Matching a target maximum zone-centre phonon frequency without LO shift among crystals that contain lithium

We look for a maximum zone-centre phonon frequency without LO shift of 1037 cm⁻¹, within 20 cm⁻¹, among 13 crystals that contain lithium. Each candidate is calculated in turn with LDA in the unnamed code. The table below collects the mean nearest-neighbour distance for every candidate, as found in earlier calculations.

| candidate | structure | mean nearest-neighbour distance (Å) |
|---|---|---|
| LiScO2 | P6_3/mmc | 1.83 |
| Li8SnO6 | P6_3cm | 1.91 |
| Li2TaSbO6 | C2/m | 1.98 |
| LiAg2 | P2/m | 2.67 |
| Li2TaNbO6 | P4/mmm | 2.10 |
| LiBiSO | P4/nmm | 2.34 |
| Li2O | Pn-3m | 1.76 |
| LiGaO2 | P6_3/mmc | 1.80 |
| LiAg7 | Fm-3m | 2.81 |
| NaLiTaNbO6 | R3 | 1.96 |
| Li2SiO3 | Cmc2_1 | 1.70 |
| Li2Au | I4/mcm | 2.63 |
| LiZn | P4/mmm | 2.57 |

To choose among the candidates, we use what earlier results show for crystals that contain lithium: a larger mean nearest-neighbour distance mostly comes with a lower maximum zone-centre phonon frequency without LO shift.

The first candidate is Li2TaNbO6, with a maximum zone-centre phonon frequency without LO shift of 930 cm⁻¹. Below the target. Next is NaLiTaNbO6, with a mean nearest-neighbour distance of 1.96 Å, which is smaller. The calculation gives 924 cm⁻¹. For NaLiTaNbO6 the value went the wrong way. This shows that mean nearest-neighbour distance is only a rough guide, and the search continues. Since the value lies below the target, we take LiGaO2, whose mean nearest-neighbour distance is smaller at 1.80 Å. Its result is 965 cm⁻¹. That is below the target, so the next candidate has a smaller mean nearest-neighbour distance: Li2SiO3, at 1.70 Å. It gives 1036 cm⁻¹. Li2SiO3 meets the target with 1036 cm⁻¹, after four runs.